The question addressed by these rVV10 calculations in Quantum ESPRESSO 7.5 is at which strain along [0001] under uniaxial stress the minimum direct gap of Al5BPN5 (P3m1) equals 1.54 eV, within a tolerance of 0.02 eV. All crystals were first relaxed with LDA, and the calculations were then performed on the relaxed structures. Only the settings 0, +0.8, +1.6 and +2.4 % were available for the runs.

A first calculation at 0 % returns 1.73 eV. The opening run sat at one end of the available settings, and the value it produced was too high. The remaining candidates all lie on one side, so +0.8 % comes next. Its result is 1.63 eV. According to a straight line through the previous two runs, the target lies at about +1.52 %. At +1.6 %, the setting closest to this, the calculation gives 1.53 eV. This is within the tolerance of the target, so the search ends here.